Among 9 films that contain zinc, the search looks for an electron affinity of 3.53 eV, within 0.06 eV. Each candidate is calculated in turn with RPBE in GPAW. Structural relaxation used a different method, PBE.

Known band gap of the candidates, from earlier calculations, is listed below.

| candidate | crystal structure | film | band gap (eV) |
|---|---|---|---|
| ZnBeSe2(11-20) | P3m1 | 3.9 Å | 3.7 |
| ZnSiN2(100) | Pna2_1 | 7.9 Å | 2.0 |
| ZnS(110) | zinc blende | 7.7 Å | 2.5 |
| ZnCdSe2(11-20) | R3m | 16.8 Å | 1.3 |
| Zn2SeS(11-20) | P3m1 | 3.9 Å | 3.0 |
| ZnCdO2(11-20) | P3m1 | 6.9 Å | 1.0 |
| ZnSnO3(100) | C2/m | 12.6 Å | 0.7 |
| Zn2CdS3(100) | I-4m2 | 5.9 Å | 2.1 |
| Mg5Zn2O7(110) | – | 10 Å, Zn at the surface | 1.2 |

Earlier results for films that contain zinc show that those with a larger band gap mostly have a smaller electron affinity. This guides the choice here.

For ZnSnO3(100), the first candidate, the result is 5.30 eV. Too high, so next is ZnS(110), with its larger band gap (2.5 eV). It comes out at 3.52 eV. That matches the target of 3.53 eV, so this is the crystal sought. The search ends after two runs.